A screen of point defects in crystals that contain sulfur for a chosen defect formation energy

To find a crystal with a defect formation energy of 6.0 eV (tolerance 0.2 eV) among 9 point defects in crystals that contain sulfur, we calculated candidates individually with r2SCAN+D3(BJ) in GPAW.

Below, the candidates are listed together with their maximum shift of a host atom, taken from earlier calculations.

| candidate | crystal structure | defect | max. shift of a host atom (Å) |
|---|---|---|---|
| ZrHfSe2S2 | Pm | S-on-Se antisite (next to 2 Hf and 1 Zr), cell of 24 atoms | 0.0 |
| WMo3Se2S6 | Cm | Mo vacancy (site 1 of 3), cell of 23 atoms | 0.5 |
| TaWSe3S | P3m1 | Se-on-S antisite, cell of 24 atoms | 0.0 |
| W2Se3S | C2/m | Se-on-S antisite, cell of 24 atoms | 0.0 |
| WMoSe2S2 | P3m1 | Se vacancy (site 3 of 4), cell of 35 atoms | 0.0 |
| HfSnS4 | P-3m1 | S-on-Sn antisite, cell of 24 atoms | 0.1 |
| W2SeS3 | P-3m1 | W vacancy (next to 3 S and 3 Se), cell of 35 atoms | 0.1 |
| HfSeS | Cm | Hf vacancy (next to 3 S and 3 Se), cell of 26 atoms | 2.0 |
| In4Se3S | P3m1 | Se vacancy (site 1 of 3), cell of 31 atoms | 0.3 |

Earlier results for point defects in crystals that contain sulfur show that those with a larger maximum shift of a host atom mostly have a higher defect formation energy, and this trend guided the choice of candidates.

We began with the S-on-Se antisite in ZrHfSe2S2, whose defect formation energy comes out as −0.5 eV. The result falls short of the target. Moving to a larger maximum shift of a host atom, we calculated the Hf vacancy in HfSeS (2.0 Å) and obtained 7.1 eV. Next, the Mo vacancy in WMo3Se2S6 was chosen for its smaller maximum shift of a host atom of 0.5 Å, since the previous value was too high. It yields 6.0 eV. With this result within the tolerance, the crystal meets the target of 6.0 eV, and no further candidates were examined.